### Screening of crystals that contain titanium for a prescribed density of states near the Fermi level

Target: density of states near the Fermi level of 0.408 states/eV per atom, tolerance 0.030 states/eV per atom. Candidates: 9 crystals that contain titanium. Method: r2SCAN. Program: VASP. Calculations are made one candidate at a time. The candidates and their mean nearest-neighbour distance, as obtained in earlier calculations:

| candidate | mean nearest-neighbour distance (Å) |
|---|---|
| TiTaW2 (Cmm2) | 2.735 |
| ZrTiWC2 (R3m) | 2.166 |
| Ti2TaSiC4 (P3m1) | 1.976 |
| Ti3VSi4 (Pm) | 2.455 |
| TiTaMo2 (Heusler) | 2.764 |
| ZrTi3N4 (C2/m) | 2.112 |
| ZrTi5 (P-6m2) | 2.868 |
| TiNbAl5Mo (P4/mmm) | 2.768 |
| HfTiV2Si4 (Pm) | 2.461 |

For crystals that contain titanium, earlier results indicate that mean nearest-neighbour distance and density of states near the Fermi level mostly rise together: a larger mean nearest-neighbour distance goes with a higher density of states near the Fermi level. This relation is used to select candidates.

The search begins with Ti3VSi4, which gives 0.501 states/eV per atom. Above target. Selecting a smaller mean nearest-neighbour distance: ZrTi3N4, mean nearest-neighbour distance 2.112 Å, result 0.409 states/eV per atom. This crystal is the one sought, and the search ends.